The task is to find the biaxial strain in the (110) plane at which AlCu3 (Fm-3m) has a density of 7.704 g/cm³, within 0.020 g/cm³, using WC in SIESTA 5.4.2. Calculations are available only at the following settings: -1.5, -0.75, 0, +0.75 and +1.5 %.

The first run, at 0 %, gives 7.542 g/cm³. It is known that stretching a crystal usually lowers its density. As the value is too low, the search moves to -0.75 % and obtains 7.622 g/cm³.

By a linear estimate, the target lies at about -1.52 %. The next run uses the nearest available setting, -1.5 %, and gives 7.701 g/cm³. The target of 7.704 g/cm³ is thus met within the tolerance, and the search stops here.

All runs, in the order performed, are collected in the table below.

```
strain (%)	density (g/cm³)
0	7.542
-0.75	7.622
-1.5	7.701
```